Task: among 9 crystals that contain titanium, find one with a formation energy of -0.43 eV/atom ± 0.05 eV/atom. Each candidate is calculated separately with PET-MAD-S 1.6 in UPET. The volume per atom of each candidate is known from earlier calculations:

| candidate | volume per atom (Å³) |
|---|---|
| TiPbS3 (cubic perovskite) | 21.56 |
| TiTa2C3 (P-3m1) | 10.80 |
| TiB (Pnma) | 10.64 |
| Ti2Ta2CN3 (Pmm2) | 10.25 |
| Ti5CN4 (R-3m) | 9.69 |
| TiZnCdPd (Pmm2) | 16.37 |
| Ti4AlSi3 (I4/mmm) | 14.73 |
| TiTa2VC2 (Pm) | 12.87 |
| Zr2HfTiNb2N6 (Amm2) | 11.25 |

Earlier results for crystals that contain titanium show that those with a larger volume per atom mostly have a higher formation energy. This guides the choice of candidates.

Starting with TiB, the formation energy comes out at -0.92 eV/atom.

Since that is too low, Ti4AlSi3, with a larger volume per atom of 14.73 Å³, is next. Result: -0.53 eV/atom.

Linear estimate: volume per atom ≈ 15.78 Å³. Closest remaining candidate: TiZnCdPd, at 16.37 Å³. Result: -0.23 eV/atom.

No crystal was found. Judging by the results and the search rule, the volume per atom should lie between 14.73 Å³ and 16.37 Å³, yet every remaining candidate falls outside this interval. Closest was Ti4AlSi3, with -0.53 eV/atom.